Calculations with LDA in SIESTA 5.4.2 are used to answer one question: at which pressure does Ba2TiSnO6 (P4/mmm) reach a density of 7.2 g/cm³, within 0.1 g/cm³? The available settings are limited to 0, 2.5, 5 and 10 GPa. Other settings cannot be computed.

A first calculation at 0 GPa gives 6.8 g/cm³.

Here the result is too low. Since pressure raises the density, we can tell where to look rather than guess. The next run uses 5 GPa, and it yields 7.0 g/cm³.

Following the straight line through the last two runs leads to about 10.0 GPa. So the next run is at 10 GPa, which yields 7.2 g/cm³.

The result lies within the tolerance, so no further runs are needed.